Which of these 12 crystals of three elements has a formation energy of -1.0101 eV/atom, within 0.1000 eV/atom? To answer that, the candidates were calculated one at a time with PBEsol in VASP 6.6.1.

The mean atomic mass of every candidate was known beforehand. Here it is:

| candidate | mean atomic mass (u) |
|---|---|
| TiAl6W (P4/mmm) | 49.2 |
| Mn3FeTe4 (P-3m1) | 91.4 |
| GaBiN2 (R-3m) | 76.7 |
| Ti3SnO8 (Immm) | 32.5 |
| TmCo3Ag2 (P6/mmm) | 93.6 |
| NbO2F (P4/mmm) | 36.0 |
| Hf3NbN4 (Pm-3m) | 85.6 |
| Sc2PBr (P4/mmm) | 50.2 |
| MgHgTe2 (R3m) | 120.0 |
| Mn3Cd2Fe3 (P-6m2) | 69.6 |
| GaIn2N3 (P3m1) | 56.9 |
| Zr3Ti5Si8 (Pm) | 46.1 |

Earlier results for crystals of three elements show that those with a higher mean atomic mass mostly have a higher formation energy. That gives a sensible way to choose which candidate to try.

The first candidate is TmCo3Ag2, and its formation energy comes out at 0.1968 eV/atom. Too high, so the next choice is a crystal whose mean atomic mass is lower. That is Mn3Cd2Fe3, at 69.6 u, and it comes out at 0.3807 eV/atom. This time the rule of thumb failed: Mn3Cd2Fe3 ended up further from the target. Clearly there is more to it than the mean atomic mass, but the search continues. Since the last result is too high, NbO2F is chosen next for its lower mean atomic mass of 36.0 u. The calculation gives -2.7968 eV/atom. A straight line through the last two results puts the target at a mean atomic mass of about 54.9 u. Of the crystals left, GaIn2N3 comes nearest (56.9 u), and it gives -0.1544 eV/atom. Drawing a straight line through the last two points, the target should lie near a mean atomic mass of 50.1 u. The closest remaining candidate is Sc2PBr at 50.2 u, which gives -1.0077 eV/atom. This is close enough to the target of -1.0101 eV/atom, so the search ends here, after five runs.